**A target effective electron mass among crystals of three elements**

The question is which of 15 crystals of three elements has an effective electron mass of 0.9 mₑ, within 0.1 mₑ. The effective electron mass is calculated with AM05 in SIESTA, one candidate at a time. The structures used here come from an earlier relaxation with r2SCAN.

Earlier calculations give the band gap for every candidate. They are listed here.

```
candidate              band gap (eV)
Tl2CO3 (C2/m)                   2.27
WSnO4 (P2_13)                   3.60
ZrPtGe (half-Heusler)           1.22
Ba3SeS2 (P-3m1)                 2.28
SnSiO4 (P2_1)                   2.45
SiGeO4 (P6_3mc)                 4.36
TiGeO4 (P312)                   3.85
AlInO3 (Imma)                   1.83
HfSi3O8 (C2/m)                  3.33
ZnSiCl6 (P3)                    1.79
Cd5SeS4 (Cm)                    1.06
ZnGeP2 (I-42d)                  1.24
In2Ge3O6 (I4/mmm)               0.61
Mg2Zn3O5 (Cm)                   1.74
ZrGeO4 (Pmn2_1)                 1.79
```

Candidates are chosen with one trend in mind. In earlier results for crystals of three elements, those with a larger band gap mostly show a larger effective electron mass.

The first candidate is WSnO4. Its effective electron mass comes out as 4.0 mₑ. The last result is too high. A smaller band gap should help, so In2Ge3O6 (0.61 eV) is calculated. It gives 0.5 mₑ. A straight line through the last two results puts the target at a band gap of about 0.95 eV. Of the crystals left, Cd5SeS4 comes nearest, with 1.06 eV. It gives 0.1 mₑ. This goes against the rule of thumb. Cd5SeS4 moved the result away from the target. Factors other than the band gap play a part. To raise the result, I turned to AlInO3, which has a larger band gap of 1.83 eV. Its result is 0.3 mₑ. This lies below the target. Next is SnSiO4, whose band gap is larger, at 2.45 eV. Its result is 0.6 mₑ. By a straight line through the last two results, the target lies near a band gap of 3.07 eV. The next candidate is HfSi3O8, with 3.33 eV. It gives 0.9 mₑ. This crystal is the one that was searched for.